### A search of films that contain magnesium for a specified surface energy

We sought, among 9 films that contain magnesium, a crystal with a surface energy of 0.12 J/m² to within 0.03 J/m². Candidates were calculated one after another with PBE using Quantum ESPRESSO.

The mean nearest-neighbour distance of each candidate, known from earlier calculations, is listed in the following table.

```
candidate       crystal structure    film  mean nearest-neighbour distance (Å)
MgTiCu2O4(010)               C2/m   4.6 Å                                 1.85
MgCuAs(001)                P4/nmm  12.6 Å                                 2.63
MgHg2(100)                 I4/mmm   9.8 Å                                 2.96
CsMgCl3(11-20)           P6_3/mmc   7.4 Å                                 2.69
MgPb(001)                    C2/m  21.4 Å                                 3.17
LiMgHgPd(110)               F-43m   9.2 Å                                 2.77
MgHf2IN3(110)              P4/mmm   6.7 Å                                 2.31
Mg2ZnO3(001)                 Immm   9.1 Å                                 2.05
Mg6SiGe2(100)                Immm   9.1 Å                                 2.72
```

Among films that contain magnesium, a larger mean nearest-neighbour distance has mostly been found together with a lower surface energy in earlier results, and the selection of candidates was guided accordingly.

We began with MgHf2IN3(110), for which the surface energy is 0.60 J/m². To lower the result, we selected a crystal with a larger mean nearest-neighbour distance: CsMgCl3(11-20), at 2.69 Å. Its calculation yields 0.13 J/m². This agrees with the target of 0.12 J/m² within the tolerance, so this crystal is the one sought, identified after two runs.